### Dependence of the volume per atom of RhRu11 (Amm2) on biaxial strain in the (010) plane

Calculations with UPET at the PET-OMat-S level are used to find the biaxial strain in the (010) plane at which RhRu11 (Amm2) has a volume per atom of 14.005 Å³ ± 0.050 Å³. No runs are provided outside the set -2.4, -1.2, 0, +1.2 and +2.4 %.

Run 1: 0 %, result 13.785 Å³. The current value is too low. Since stretching a crystal usually gives it more volume, the next setting is +2.4 %, which gives 14.272 Å³. A straight line through the last two runs reaches the target at about +1.1 %. The nearest available setting is +1.2 %, which gives 14.024 Å³. This value meets the target within the tolerance, and the search is finished after three runs.